# Target band gap in crystals of space group Pmm2 that contain bromine

We search 10 crystals of space group Pmm2 that contain bromine for a band gap of 2.056 eV, within 0.040 eV. One candidate is calculated at a time, with HSE06@PBE in GPAW 26.7.0. Structure relaxation was done with PBE+D3(BJ) prior to the calculations listed here.

Known mean atomic mass of each candidate:

| candidate | mean atomic mass (u) |
|---|---|
| CdHg3I5Br3 | 132.37 |
| MgPbI2Br2 | 107.52 |
| CdHg3Br8 | 112.78 |
| MgZnI2Br2 | 83.88 |
| SrPbAsBr | 112.41 |
| CdHgI2Br2 | 121.10 |
| Zr2BrN2Cl | 54.30 |
| CdHg3I2Br6 | 120.62 |
| CdHg3I3Br5 | 124.53 |
| ZnCdI2Br2 | 98.57 |

In earlier results for crystals of space group Pmm2 that contain bromine, the mean atomic mass and the band gap mostly move in opposite directions. A higher mean atomic mass points to a smaller band gap. This guides the search. The search begins with CdHg3I3Br5, which gives 2.117 eV. This is too high. So a crystal with a higher mean atomic mass is next: CdHg3I5Br3, with 132.37 u. It gives 2.046 eV. This crystal is the match. The search took two runs.